Using the unnamed code with PBEsol, we look for the biaxial strain in the (010) plane at which the volume per atom of Cd4TeSe2S (Pm) comes to 29.241 Å³, to within 0.030 Å³. Runs are possible only at 0, +0.75, +1.5 and +2.25 %.

Starting at 0 % yields 28.603 Å³.

So far the result is too low. Because stretching a crystal usually gives it more volume, the search turns to +0.75 %. The run there gives 28.799 Å³.

By a linear estimate, the target lies at about +2.44 %. Running at the nearest setting, +2.25 %, yields 29.224 Å³.

This falls within the tolerance, so the search for 29.241 Å³ ends with three runs.